## Search among crystals of space group R-3 for a crystal with a prescribed elastic constant C11

It was to be determined which of 11 crystals of space group R-3 has an elastic constant C11 of 212.3 GPa within 9.0 GPa. Candidates were calculated one after the other using SevenNet at the SevenNet-0 level.

From earlier calculations, the following values of formation energy are available for the candidates.

```
candidate,formation energy (eV/atom)
SiSn3O8,-1.73
AlInO3,-2.27
Lu2YAlO6,-3.38
LaNbSn2O6,-2.22
SnPbB2O6,-2.03
SnPb6Se7,-0.55
AlInS3,-0.76
Zr3Au4,-0.53
AlInSe3,-0.61
CdSnO3,-1.47
TlAgGe2O6,-1.09
```

In earlier results for crystals of space group R-3, candidates with a higher formation energy mostly showed a lower elastic constant C11. The search is directed accordingly. The search was started with Zr3Au4. Its elastic constant C11 was found to be 166.4 GPa. The value falls short of the target. Accordingly, AlInS3, whose formation energy is lower at -0.76 eV/atom, was calculated next and yielded 120.9 GPa. Contrary to the rule of thumb, the result for AlInS3 departed from the target. The formation energy alone is thus insufficient as a guide, and the search was continued. Since the last result was too low, a candidate with a lower formation energy was taken. For CdSnO3 (-1.47 eV/atom), 229.4 GPa was obtained. A linear estimate from the last two results indicated a formation energy of about -1.36 eV/atom. The nearest remaining candidate, TlAgGe2O6 (-1.09 eV/atom), yielded 211.3 GPa. This crystal meets the tolerance and is recorded as the result of the search, which required four runs.